Which of 10 crystals of space group Cm has a Debye temperature of 176.7 K, within 7.0 K? The Debye temperature is calculated for one candidate at a time with PBEsol in VASP.

The table lists the mean nearest-neighbour distance of each candidate, taken from earlier calculations.

| candidate | mean nearest-neighbour distance (Å) |
|---|---|
| Al3SbAsP | 2.4371 |
| HfPt2TeSe5 | 2.5428 |
| Na2HgSnSe3S | 2.6124 |
| Ga3SbAsP | 2.4213 |
| In3SbAsP | 2.6107 |
| AlIn3SbAsP2 | 2.5100 |
| Cd3HgS4 | 2.5281 |
| CdHg3S4 | 2.5388 |
| Mg6BiAs3 | 2.6782 |
| Cd4Te3Se | 2.7281 |

For crystals of space group Cm, the Debye temperature mostly falls as the mean nearest-neighbour distance rises. Earlier results show this. The choice of the next candidate follows it. Starting with Cd3HgS4 gives 199.8 K. This is too high. A crystal with a larger mean nearest-neighbour distance is next: HfPt2TeSe5, with 2.5428 Å. It gives 170.2 K. The crystal meets the target. No further candidates are needed.